Using PBE+D3 in CP2K 2026.2, I searched for the biaxial strain in the (0001) plane at which the calculated volume per atom of Ag2PbAsI (P3m1) equals 27.72 Å³ to within 0.04 Å³. Calculations can be carried out only at the following settings: -1.5, -0.75, 0, +0.75 and +1.5 %.

I started the search at +1.5 %, which gave 28.30 Å³. Given that stretching a crystal usually gives it more volume, and that the value so far was too high, the appropriate next setting was +0.75 %. At this setting I found 28.11 Å³. The last two runs, joined by a straight line, point to about −0.79 %. At −0.75 %, the closest available setting, I obtained 27.74 Å³. This is close enough to 27.72 Å³ to fall within the tolerance, so no further runs were needed.